This section records a search among 14 films that contain tin for one with a work function of 4.38 eV, with a tolerance of 0.04 eV. Candidates are calculated one after another with PBEsol using VASP 6.6.1. The table below gives the mean nearest-neighbour distance of each candidate, taken from earlier calculations.

| candidate | crystal structure | film | mean nearest-neighbour distance (Å) |
|---|---|---|---|
| In2Ag9Sn(0001) | – | 7 Å, In at the surface | 2.917 |
| ZnSnSb2(11-20) | R3m | 6.7 Å | 2.680 |
| ZrCuSn2(100) | P4/nmm | 8.3 Å | 2.744 |
| CoAg2Sn(100) | P4/nmm | 8.2 Å | 2.635 |
| SnBi(100) | I-4m2 | 12.4 Å | 3.104 |
| ZrNiSn(110) | half-Heusler | 6.4 Å | 2.560 |
| BaNa2Zn6Sn6(100) | – | 7 Å, Na at the surface | 2.839 |
| AuSn4(001) | Ccce | 9.8 Å | 2.774 |
| SnPb2Te2Se(10-10) | P-3m1 | 3.8 Å | 2.905 |
| Na6ZnSn2(010) | C2/m | 10.9 Å | 2.916 |
| Ni3Sn2Sb2(110) | C2/m | 11.4 Å | 2.521 |
| Ni2AuSn(110) | – | 9 Å, Sn at the surface | 2.592 |
| CuAuSn8(010) | C222 | 11.6 Å | 2.736 |
| Ag2Pd3Sn(010) | C2/m | 6.2 Å | 2.716 |

Previous work on films that contain tin shows that a larger mean nearest-neighbour distance usually goes with a smaller work function. Within films that contain tin, this serves as a guide when choosing which candidate to calculate.

Beginning with BaNa2Zn6Sn6(100), the result is 4.24 eV.

That falls short, so the next candidate is AuSn4(001), with a smaller mean nearest-neighbour distance of 2.774 Å. The calculation gives 4.38 eV.

This is the crystal sought, as its value is close enough to 4.38 eV.